## Crystals that contain sodium: looking for a given elastic constant C12

We are looking for a crystal among 16 crystals that contain sodium whose elastic constant C12 is 71 GPa, give or take 2 GPa. Each candidate is calculated separately with MACE-MPA-0+D3(BJ) in MACE. For each candidate, the formation energy is known from previous calculations:

\begin{tabular}{lr}
\hline
candidate & formation energy (eV/atom) \\
\hline
NaLaAu4O8 (I-4) & -1.12 \\
NaLaZr2O6 (P4/mmm) & -3.31 \\
NaAlSe2 (I-42d) & -1.05 \\
NaNbS3 (R3c) & -0.95 \\
NaTaSO2 (P4/mmm) & -2.19 \\
NaTaO3 (P4/mbm) & -2.86 \\
NaNbO3 (R-3) & -2.61 \\
Na2TaNbO6 (Fm-3m) & -2.71 \\
NaLiTaNbS6 (R3) & -0.99 \\
NaTiCuN2 (P-4m2) & -0.58 \\
NaLiTaNbSe6 (R3) & -0.73 \\
NaLaHf2O6 (P4/mmm) & -3.49 \\
NaN3 (R-3m) & -0.27 \\
NaCaIn3P4 (P-43m) & -0.29 \\
Na2TaNbO6 (P4/mmm) & -2.71 \\
NaLaTi2O6 (P4/mmm) & -3.26 \\
\hline
\end{tabular}

We can use a trend from earlier results here. For crystals that contain sodium, those with a higher formation energy mostly have a lower elastic constant C12. We start with NaLaTi2O6, which gives 102 GPa. We are above the target. The next crystal, NaLaAu4O8, has a higher formation energy (-1.12 eV/atom) and gives 54 GPa. The last two results give a linear estimate of about -1.88 eV/atom for the formation energy. Of the crystals still left, NaTaSO2 is closest at -2.19 eV/atom. Its result is 71 GPa. This is the crystal we were looking for, so the search stops here.